We seek the biaxial strain in the (001) plane at which TiCu2Au (P4/mmm) has a volume per atom of 13.95 Å³, to within 0.01 Å³, and determine it with PBEsol calculations in VASP. We are restricted to the settings -3, -2, -1 and 0 %, since these are the only ones for which calculations can be run.

The first run, at -2 %, gives 13.89 Å³. The value so far is too low. Since stretching a crystal usually gives it more volume, the next setting lies on the side that corrects this, and it is 0 %. It gives 14.04 Å³.

A straight line through the last two points meets the target at about -1.2 %. The nearest available setting, -1 %, yields 13.95 Å³. The target of 13.95 Å³ is thus met within the tolerance, and the search ends.